Problem: which of 11 crystals of the Cu3Au type has a density of 2.41 g/cm³, within 0.50 g/cm³? We calculate the density one candidate at a time, with PET-MAD-S 1.6 in UPET. Each candidate's mean atomic mass is given below. These values are known before the search begins.

| candidate | mean atomic mass (u) |
|---|---|
| CuAu3 | 164 |
| LiAl3 | 22 |
| ZrCd3 | 107 |
| LaIn3 | 121 |
| LiGa3 | 54 |
| LiIn3 | 88 |
| V3Ag | 65 |
| ZrZn3 | 72 |
| NaIn3 | 92 |
| Sc3In | 62 |
| Au3Pd | 174 |

Among crystals of the Cu3Au type, a higher mean atomic mass mostly goes with a higher density. This is known from earlier results. It helps us choose the next candidate. Step 1: calculate LiIn3. The result is 6.39 g/cm³. We are above the target. We therefore move to a lower mean atomic mass. The candidate LiGa3 has 54 u and gives 5.49 g/cm³. The last result lies above the target. We pick LiAl3, since its mean atomic mass of 22 u is lower. Its result is 2.28 g/cm³. The value matches the target within the tolerance. This crystal is the one sought, found after three runs.